Finding the right pressure for the Fermi velocity of AlIr (CsCl type)

The question was at which pressure the Fermi velocity of AlIr (CsCl type) reaches 4.03 ×10⁵ m/s, to within 0.01 ×10⁵ m/s. I've tried to answer it with AM05 calculations in VASP. I should mention that I'm limited to 0, 2, 6 and 8 GPa, and runs at any other setting aren't possible.

At 6 GPa, the starting point, the result was 4.12 ×10⁵ m/s. Too high, then, though from one point there's no telling which way to go. I therefore did a second run at 8 GPa, which came out at 4.16 ×10⁵ m/s. A straight line through the last two runs reaches the target at about 1.5 GPa. The nearest available setting is 2 GPa, which gave 4.03 ×10⁵ m/s. That falls within the tolerance, so no further runs were needed.